Target: a mean nearest-neighbour distance of 2.4889 Å for Mo2TeS3 (single layer), tolerance 0.0040 Å. Variable: share of S replaced by Se. Calculations: PBE in CP2K 2026.2. The set of permitted settings is 0, 33.3, 66.7 and 100 %. Runs outside this set are not possible.

Run 1 at 33.3 %: 2.4974 Å. The value is too high, and the direction of change is not yet known. A second run at 0 % gives 2.4756 Å. The results for the adjacent settings 0 % and 33.3 % enclose 2.4889 Å, yet each lies outside the tolerance. The closest result belongs to 33.3 % and amounts to 2.4974 Å. Joining the two results by a straight line gives an estimate of about 20 % for the target.